Using UPET with PET-OMAD-S, we calculate the linear thermal expansion coefficient at 300 K of 12 crystals that contain phosphorus one at a time, until one reaches 28 ×10⁻⁶/K within 1 ×10⁻⁶/K. Below, each candidate is listed with its Debye temperature from earlier calculations.

```json
[
  {"candidate": "K4BeP2", "structure": "R-3m", "elastic Debye temperature (K)": 200.0},
  {"candidate": "K4ZnP2", "structure": "R-3m", "elastic Debye temperature (K)": 208.8},
  {"candidate": "NiP2", "structure": "Pa-3", "elastic Debye temperature (K)": 571.0},
  {"candidate": "Al2InAsP2", "structure": "P3m1", "elastic Debye temperature (K)": 353.6},
  {"candidate": "In4AsP3", "structure": "P-43m", "elastic Debye temperature (K)": 274.5},
  {"candidate": "Al4SbAs2P", "structure": "R3m", "elastic Debye temperature (K)": 351.3},
  {"candidate": "ScPO4", "structure": "I4_1/amd", "elastic Debye temperature (K)": 720.8},
  {"candidate": "KSnP", "structure": "P6_3mc", "elastic Debye temperature (K)": 236.2},
  {"candidate": "B2PN", "structure": "P3m1", "elastic Debye temperature (K)": 1136.4},
  {"candidate": "La4PS3", "structure": "Pm-3m", "elastic Debye temperature (K)": 266.3},
  {"candidate": "Al4Sb3P", "structure": "P-43m", "elastic Debye temperature (K)": 305.0},
  {"candidate": "FeP2", "structure": "Pnnm", "elastic Debye temperature (K)": 726.3}
]
```

Among crystals that contain phosphorus, a higher Debye temperature has mostly gone with a smaller linear thermal expansion coefficient at 300 K in earlier results, and the search uses this as a guide.

1. A first run on Al4SbAs2P yields 5 ×10⁻⁶/K.
2. Since the result falls short, the next pick has a lower Debye temperature: K4BeP2 at 200.0 K, yielding 30 ×10⁻⁶/K.
3. A straight line through the last two results puts the target at a Debye temperature of about 212.1 K. Of the candidates left, K4ZnP2 comes nearest with 208.8 K, and it gives 28 ×10⁻⁶/K.

With this result, the crystal that was looked for is found after three runs.